Identification of a crystal with a specified minimum direct gap among crystals of space group P3m1

From a set of 8 crystals of space group P3m1, a crystal with a minimum direct gap of 0.9 eV, within 0.1 eV, is to be found by successive PW91 calculations with FLEUR. Prior to these calculations, all structures were relaxed with LDA.

The following table gives the mean atomic mass of each candidate, which is known in advance.

```
candidate  mean atomic mass (u)
Al3AsP2                   36.30
In3AsP2                   80.22
Pb3TeSeS                 143.37
ZrHfTiO6                  45.95
MgZnO2                    30.42
Ga3AsP2                   57.67
Cd3SeS2                   80.05
Cd2TeSe                  107.85
```

Candidates are selected on the basis that, for crystals of space group P3m1, earlier results mostly link a higher mean atomic mass with a smaller minimum direct gap.

A value of 0.3 eV is obtained for In3AsP2, the first candidate. As the result is too low, Ga3AsP2 is calculated next, its mean atomic mass of 57.67 u being lower. It yields 1.4 eV. Taking a straight line through the preceding two results, a mean atomic mass near 67.92 u is predicted. Among the remaining crystals, Cd3SeS2 (80.05 u) is nearest and yields 0.8 eV. The target of 0.9 eV is met by Cd3SeS2, for which 0.8 eV is obtained after three runs.